### Locating the biaxial strain in the (110) plane at which MgZnTl2H6 (Fm-3m) attains a given density

Calculations with PBEsol in VASP are used to locate the biaxial strain in the (110) plane at which the density of MgZnTl2H6 (Fm-3m) reaches 6.786 g/cm³ to within 0.010 g/cm³. Runs are limited to 0, +0.8, +1.6 and +2.4 %, and no intermediate settings are available.

Starting at +0.8 %, we obtain 6.946 g/cm³.

So far the value is too high. It is known that stretching a crystal usually lowers its density. The search therefore moves to +1.6 %, which gives 6.865 g/cm³.

A linear estimate from the last two results places the target near +2.38 %. We therefore run at +2.4 %, the closest available setting, and obtain 6.785 g/cm³.

The deviation from the target is now within the tolerance. In all, three runs were made.